The question addressed here is the strain along [1-100] under uniaxial stress needed for the mean nearest-neighbour distance of CdZnS2 (P3m1) to reach 2.3686 Å within 0.0009 Å. It is answered by PBEsol calculations run in GPAW. Calculations are available only at -3.6, -2.4, -1.2 and 0 %.

The search starts at 0 %, where the result is 2.3711 Å.

It is known that stretching a crystal usually moves its atoms apart. Given a result that is too high, the search continued with -1.2 %, which gave 2.3668 Å.

Between -1.2 % and 0 % no further setting is available, and neither of their results lies within the tolerance of the target value. The target, 2.3686 Å, would be reached at about -0.7 % on a straight line between them. The closest result is that of -1.2 %, 2.3668 Å.